This entry looks for a mean nearest-neighbour distance of 2.77 Å, to within 0.02 Å, among 11 crystals that contain tellurium, calculating one candidate at a time with AM05 in SIESTA. Below, each candidate with its mean atomic mass, which is known beforehand.

```
candidate           mean atomic mass (u)
Zn2TeS (P-4m2)                        73
Zn5CdTe6 (P31m)                      100
Mg3Zn3Te5Se (P31m)                    82
ZnHg4Te5 (I-4m2)                     151
Cd2TeSe (P3m1)                       108
Cu2HgPbTe4 (I-42m)                   131
Si2TeS3 (C2)                          47
NaAl2AgTe4 (I-4)                      87
SbTe3 (R3m)                          126
SrAg4TeC (R3m)                        94
Mg2ZnTe3 (P-3m1)                      83
```

Earlier results for crystals that contain tellurium show that those with a higher mean atomic mass mostly have a larger mean nearest-neighbour distance. This guides the choice among the candidates. The search starts with Mg2ZnTe3, whose mean nearest-neighbour distance comes out at 2.90 Å. Too high. Next is Zn2TeS, which has a lower mean atomic mass (73 u), giving 2.43 Å. The two most recent results, joined by a straight line, point to a mean atomic mass of roughly 80 u. Mg3Zn3Te5Se, with 82 u, is the nearest remaining candidate, and its calculation gave 2.62 Å. All three runs are done, and the search stops without a crystal that meets the target of 2.77 Å. By the rule we followed and the values in hand, the mean atomic mass should lie between 82 u and 83 u. Among the candidates not yet tried, none lies there. Best so far: Mg2ZnTe3, with 2.90 Å.